The question here is at which pressure the mean nearest-neighbour distance of HfSnPb2O6 (P4/mmm) reaches 2.180 Å, within 0.004 Å. Calculations with revTPSS in VASP are used to answer it. Only the settings 0, 5, 10, 15 and 20 GPa were available for the runs.

At 0 GPa, the first run yields 2.210 Å. It is known that pressure usually brings the atoms closer together. With the present value too high, the next run therefore uses 10 GPa, which yields 2.173 Å. Since the results at 0 GPa and 10 GPa bracket the target, 5 GPa is tried next and gives 2.191 Å. Between the neighbouring settings 5 GPa and 10 GPa, the results bracket the target of 2.180 Å without either falling inside the tolerance. The search therefore finds no suitable setting. Closest is 10 GPa, which gives 2.173 Å, and a straight line between the two results meets the target at about 8.1 GPa.